This workflow looks for the strain along [0001] under uniaxial stress that brings the mean nearest-neighbour distance of GaAlN2 (P3m1) to 1.9188 Å, allowing a deviation of 0.0008 Å, and answers the question with PBE calculations in VASP. No runs can be made between the listed settings, which are -1.5, -0.75, 0, +0.75 and +1.5 %.

Starting at +1.5 %, the workflow obtains 1.9321 Å. It is known that stretching a crystal usually moves its atoms apart. With the value so far too high, the workflow continues on the side this indicates and calculates +0.75 %, which yields 1.9276 Å. The linear estimate from the last two runs is about -0.72 %. Taking the nearest available setting, -0.75 %, the calculation gives 1.9191 Å. The value is close enough to the target, and the workflow ends the search at this point.